We look for a Fermi velocity of 9.7 ×10⁵ m/s, within 0.2 ×10⁵ m/s, among 8 crystals of space group P-3m1 that contain tin. The Fermi velocity is calculated with r2SCAN in VASP 6.6.1, one candidate at a time. We did not relax the structures with the same method. That step was done with PBEsol. The mean atomic mass is already known for every candidate. Here it is:

| candidate | mean atomic mass (u) |
|---|---|
| CuPtSn2 | 124 |
| CoCuSn2 | 90 |
| CoAgSn2 | 101 |
| CoAuSn2 | 123 |
| AuPdSn2 | 135 |
| AlAuSn2 | 115 |
| AuSn2Bi | 161 |
| LiAuSn2 | 110 |

Earlier results for crystals of space group P-3m1 that contain tin link the two properties: a higher mean atomic mass mostly comes with a higher Fermi velocity. This holds for crystals of space group P-3m1 that contain tin, and we use it to guide the choice.

First candidate: AlAuSn2. Its Fermi velocity is 7.7 ×10⁵ m/s.

We are below the target. So we look for a higher mean atomic mass. AuPdSn2, at 135 u, gives 10.2 ×10⁵ m/s.

From the last two results, a straight line points to a mean atomic mass of roughly 131 u. We take CuPtSn2, with 124 u, as the closest. It gives 9.8 ×10⁵ m/s.

It meets the target within the tolerance. We have found our crystal.